## Crystals of space group R3: matching a target density

Among 9 crystals of space group R3, one with a density of 3.037 g/cm³ is sought. The tolerance is 0.090 g/cm³. Candidates are calculated one after the other with PET-OMAD-S in UPET 0.3.1. The mean atomic mass needs no calculation here. The known values are listed below.

```
candidate   mean atomic mass (u)
Ag6BiPS6                    77.1
Li7BiO6                     25.3
Ag6SbPS6                    70.9
Sc3Ga3WO12                  37.9
Li7NbO6                     17.0
Li2TiMoO6                   25.4
Ag6AsPS6                    67.5
Hf6W6BiSb3                 171.8
TiCd2SnO6                   48.7
```

Earlier results for crystals of space group R3 show a trend. Those with a higher mean atomic mass mostly have a higher density. This guides the choice. The rule applies only to crystals of space group R3.

1. First candidate: Ag6SbPS6. The calculation gives 5.677 g/cm³.
2. The result is above the target. So a crystal with a lower mean atomic mass comes next: Sc3Ga3WO12, at 37.9 u. It yields 5.837 g/cm³.
3. Against the rule of thumb, Sc3Ga3WO12 moved the value away from the target. The mean atomic mass does not settle everything. The search carries on. As the result lies above the target, Li7BiO6 is chosen next for its lower mean atomic mass of 25.3 u. It yields 4.267 g/cm³.
4. The result is too high. Next comes Li7NbO6, with a lower mean atomic mass of 17.0 u. Its value is 3.078 g/cm³.

This is the crystal sought. The search is complete.